In this section, 11 crystals that contain arsenic were searched for one with a Debye temperature of 240.7 K to within 10.0 K. The runs were made one after another with PBE in VASP. For each candidate, the volume per atom was available from previous calculations, as the table shows.

```json
[
  {"candidate": "Ca6AsPCl6", "structure": "P4/mmm", "volume per atom (Å³)": 27.126},
  {"candidate": "B3SbAs2", "structure": "Imm2", "volume per atom (Å³)": 15.360},
  {"candidate": "Al2GaAs2P", "structure": "I-4m2", "volume per atom (Å³)": 22.658},
  {"candidate": "Cs3Rb2Ca2As3", "structure": "Imm2", "volume per atom (Å³)": 39.441},
  {"candidate": "Al5As2P3", "structure": "I-4m2", "volume per atom (Å³)": 21.889},
  {"candidate": "In5Sb4As", "structure": "I-4m2", "volume per atom (Å³)": 35.110},
  {"candidate": "AlGaSbAs", "structure": "Cm", "volume per atom (Å³)": 26.695},
  {"candidate": "GaIn2As2P", "structure": "Imm2", "volume per atom (Å³)": 26.465},
  {"candidate": "Li4Zn4AsP3", "structure": "P-43m", "volume per atom (Å³)": 16.298},
  {"candidate": "Al4SbAs3", "structure": "Amm2", "volume per atom (Å³)": 25.157},
  {"candidate": "AlIn2SbAs2", "structure": "I-4m2", "volume per atom (Å³)": 29.470}
]
```

In choosing among the candidates, use was made of earlier results for crystals that contain arsenic: those with a larger volume per atom had mostly shown a lower Debye temperature. The search began with Ca6AsPCl6, which gave 358.3 K. The result exceeded the target, and a candidate with a larger volume per atom was chosen, In5Sb4As at 35.110 Å³. This gave 195.1 K. As the value was below the target, AlIn2SbAs2 was calculated next, having a smaller volume per atom, 29.470 Å³. It gave 243.0 K. It was thus the crystal that had been looked for, with a result matching the target of 240.7 K.